This search looked for the biaxial strain in the (001) plane at which SiC (zinc blende) had a mean nearest-neighbour distance of 1.909 Å, within 0.002 Å. All runs used PET-OMat-S in UPET. Calculations were possible only at 0, +1.5, +3 and +4.5 %, so the search was restricted to these settings.

We started at +3 %, which gave 1.921 Å. The value at that point was too high. Since stretching a crystal usually moves its atoms apart, the next run used +1.5 %, which gave 1.908 Å. The value fell within the tolerance around the target of 1.909 Å, which ended the search. Interpolating between the runs, exactly 1.909 Å would have been reached at about +1.62 %.